At which biaxial strain in the (0001) plane does the Poisson's ratio of SiC (P3m1) come to 0.1612, within 0.0020? This was determined from PBEsol calculations in Quantum ESPRESSO 7.5. Only the settings -1.5, -0.75, 0, +0.75 and +1.5 % are accessible in the present set of runs.

The first run, at 0 %, gives 0.1811. Being too high, the result alone does not indicate the way to go, so we tried +1.5 % next and obtained 0.1610. This lies within the tolerance, and the search for 0.1612 ended after two runs. Exactly 0.1612 would follow at approximately +1.485 %, as interpolated between the runs.